## Finding the biaxial strain in the (0001) plane that gives TiSn3Te4S4 (R3m) a chosen density

At which biaxial strain in the (0001) plane does the density of TiSn3Te4S4 (R3m) reach 5.11 g/cm³, within 0.01 g/cm³? Calculations with PET-OMat-S in UPET 0.3.1 answer this. The choice is limited to -2.4, -1.6, -0.8 and 0 %, since these are the only settings at which runs can be made.

A first run is made at -0.8 %. It gives 5.04 g/cm³. Here the value is too low, and stretching a crystal usually lowers its density. This points to -2.4 % as the next setting, which yields 5.12 g/cm³.

This is close enough to the target to fall within the tolerance, and the search finishes with two runs. By interpolation between the runs, the setting for exactly 5.11 g/cm³ is about -2.200 %.